At which biaxial strain in the (110) plane does the in-plane stress of Sr2ZrTiO6 (I4/m) come to 6.9 GPa, within 0.8 GPa? Calculations with PET-OMat-S, run in UPET 0.3.1, are used to settle this. The available settings are -3, -1.5, +1.5 and +3 %, and runs at any other setting are not possible.

The search begins at +3 %, where the calculation gives 8.9 GPa.

It is known that more stretching needs more tensile stress. With the value so far too high, the workflow continues on the side this indicates and calculates -1.5 %, which yields -5.5 GPa.

The target lies between the results at -1.5 % and +3 %, so the next run is at +1.5 %, between the two. It gives 4.8 GPa.

The search ends without a setting that satisfies the tolerance. Its best result comes from +3 %, at 8.9 GPa. Since the target of 6.9 GPa falls between the values for the adjacent settings +1.5 % and +3 %, a linear estimate between them puts the matching setting near +2.3 %.

The following table gathers the runs from the preceding steps, kept in the order in which they were made.

```
strain (%)  in-plane stress (GPa)
3                             8.9
-1.5                         -5.5
1.5                           4.8
```